# A crystal with a chosen maximum zone-centre phonon frequency without LO shift among crystals of space group P-3m1

I ask which of 11 crystals of space group P-3m1 has a maximum zone-centre phonon frequency without LO shift of 473.5 cm⁻¹, within 20.0 cm⁻¹, and calculate the maximum zone-centre phonon frequency without LO shift for one candidate at a time with PBEsol in the unnamed plane-wave code. The mean atomic mass of each candidate is already known and is listed below.

| candidate | mean atomic mass (u) |
|---|---|
| AgSn | 113.29 |
| Gd2O3 | 72.50 |
| Ba3TiSn2O9 | 56.08 |
| CaCu2Sb2 | 82.14 |
| ZnNiSn2 | 90.37 |
| NbAl5 | 37.97 |
| KErH2 | 52.09 |
| HgPb2SeS2 | 126.35 |
| AlInCu2O4 | 41.61 |
| CuAuPd2Sn2 | 118.46 |
| Zr2NbC2N | 52.23 |

Earlier results for crystals of space group P-3m1 show that those with a higher mean atomic mass mostly have a lower maximum zone-centre phonon frequency without LO shift, and I use this to guide the choice. For Ba3TiSn2O9, the first candidate, the result is 740.5 cm⁻¹. The value exceeds the target. Next comes ZnNiSn2, with a higher mean atomic mass of 90.37 u, and it gives 235.6 cm⁻¹. Drawing a straight line through the two latest results, I expect the target at a mean atomic mass of roughly 74.21 u. Among those left, Gd2O3, at 72.50 u, is nearest, and I obtain 469.9 cm⁻¹. With this result the crystal matches the target, and I stop.